For RuSi (P2_13), which share of Si replaced by Ge gives a band gap of 0.749 eV, to within 0.007 eV? Calculations with HSE06, run in the unnamed code, will tell us. The set of available settings is limited to 0, 25, 50, 87.5 and 100 %.

At 87.5 %, the first calculation gives 0.619 eV. Since the value is too low and one run cannot indicate the direction, we try 25 % next. This gives 0.689 eV. We are getting closer but have not yet reached the target. A run further on, at 0 %, gives 0.748 eV. This result is close enough to the target, so no further runs are needed.